### BaSrHf2O6 (P4/mmm): biaxial strain in the (001) plane needed for a given mean nearest-neighbour distance

Goal: find the biaxial strain in the (001) plane at which the mean nearest-neighbour distance of BaSrHf2O6 (P4/mmm) reaches 2.19 Å, within 0.01 Å. Calculated with r2SCAN+rVV10 in VASP. The available settings are -3, -1.5, 0, +1.5 and +3 %. Nothing in between can be run.

First run at +3 %: 2.25 Å. +1.5 % is next, because stretching a crystal usually moves its atoms apart and the value so far is too high. It gives 2.24 Å. Step helped, but too small. Continued to 0 %. Value: 2.22 Å. Good direction. Not enough. Tried −1.5 %: 2.21 Å. From a straight line through the last two results: about −4.5 %. Nearest setting, −3 %, gives 2.19 Å. That is within the tolerance. We stop here.